Question: which thickness of a film with (001) faces brings the work function of TiN (rock salt) to 2.88 eV, within 0.02 eV? Method: PBE+rVV10L in VASP. All calculations start from structures that had been relaxed with PBE. Calculations can be run at 4.3, 8.5, 12.8 and 17 Å and at no other settings.

The first calculation is done at 4.3 Å. It gives 2.74 eV. An extreme setting was tried first. The value it gave was too low. Only one direction is left open. With 12.8 Å, the value is 3.02 eV. The target lies between the results at 4.3 Å and 12.8 Å. The next run is at 8.5 Å, between the two. It gives 2.89 eV. The search ends here, after three runs. The result is within the tolerance.